The question addressed here is which share of Se replaced by S yields a lattice parameter b of 8.17 Å for Zn4TeSe3 (Amm2), within 0.01 Å. It is answered by PET-MAD-S 1.6 calculations in UPET. The set of settings for which runs are possible is limited to 0, 33.3, 66.7 and 100 %.

At 66.7 %, a value of 7.99 Å is obtained. This value is too low. Since a single run does not show in which direction the setting must be changed, a second calculation is performed at 33.3 %, which gives 8.08 Å. Since the last step was in the right direction but insufficient, the setting is moved on to 0 %, giving 8.18 Å. This result meets the target within the tolerance. The search was accordingly concluded, three runs having been made in all. Interpolating between the results, a value of exactly 8.17 Å corresponds to a setting of approximately 3.3 %.